# Determination of the biaxial strain in the (100) plane that gave WMo3N4 (C2/m) the wanted density

Calculations with r2SCAN in VASP 6.6.1 were run to find the biaxial strain in the (100) plane that brought the density of WMo3N4 (C2/m) to 10.728 g/cm³ within 0.040 g/cm³. The calculations could be set up at -2.4, -1.2, 0, +1.2 and +2.4 % and at no other settings.

The first run, at −1.2 %, gave 11.076 g/cm³. Because stretching a crystal usually lowers its density, and because the value so far was too high, the search continued with +1.2 %. This run gave 10.710 g/cm³. This was within the tolerance, and the search ended after two runs. Interpolation between the runs placed the exact value of 10.728 g/cm³ at about +1.08 %.